Search among 9 crystals of the CsCl type that contain zinc for a maximum zone-centre phonon frequency without LO shift of 146.00 cm⁻¹ within 4.00 cm⁻¹, calculating one candidate at a time with PBEsol in VASP 6.6.1. The table gives the bulk modulus of each candidate, taken from earlier calculations.

\begin{tabular}{lr}
\hline
candidate & bulk modulus (GPa) \\
\hline
ScZn & 84 \\
BaZn & 25 \\
TiZn & 127 \\
GdZn & 62 \\
ZrZn & 118 \\
HfZn & 128 \\
LuZn & 75 \\
MnZn & 135 \\
LaZn & 53 \\
\hline
\end{tabular}

Earlier results for crystals of the CsCl type that contain zinc show that those with a higher bulk modulus mostly have a higher maximum zone-centre phonon frequency without LO shift. This guides the choice.

Beginning with GdZn, the result is 135.01 cm⁻¹. That is too low, so the next candidate has a higher bulk modulus: ScZn, with 84 GPa. It gives 203.13 cm⁻¹. By a straight line through the last two points, the target lies near 66 GPa in bulk modulus. LuZn (75 GPa) is nearest and gives 143.53 cm⁻¹. That meets the target. The search ends with this crystal after three runs.